### Matching a required volume per atom within crystals that contain zinc

Goal: pick, from 14 crystals that contain zinc, a crystal with a volume per atom of 33.103 Å³ within 0.800 Å³. The volume per atom comes from PBEsol runs in CP2K, one candidate at a time.

Below, the table shows the mean atomic mass already available for all candidates.

```
candidate       structure  mean atomic mass (u)
ZnCd2HgTe4           P3m1                   125
Rb2ZnF4            I4/mmm                    45
Zn2CdHg3O6           P3m1                    78
MgZnSn       half-Heusler                    69
ZnCdHg2S4              Cm                    88
ZnSnSb2             I-42d                   107
Zn2Pb6Se5S3            Pm                   117
Ba3ZnP2O           P4/mmm                    79
ZnCu            CsCl type                    64
ZnO             rock salt                    41
ZnAg            CsCl type                    87
Zn5Te4Se              R3m                    92
Sr2ZnPt               R3m                   109
ZnCuP        half-Heusler                    53
```

Within crystals that contain zinc, a higher mean atomic mass mostly means a larger volume per atom, as earlier results show. This trend steers the selection.

1. The first calculation, for ZnCdHg2S4, returns a volume per atom of 23.848 Å³.
2. That is too low, so the next candidate has a higher mean atomic mass: Zn2Pb6Se5S3, at 117 u. It gives 27.335 Å³.
3. Too low. The next choice is ZnCd2HgTe4, with a higher mean atomic mass of 125 u, and it returns 33.442 Å³.

This crystal meets the target of 33.103 Å³, so the search ends after three runs.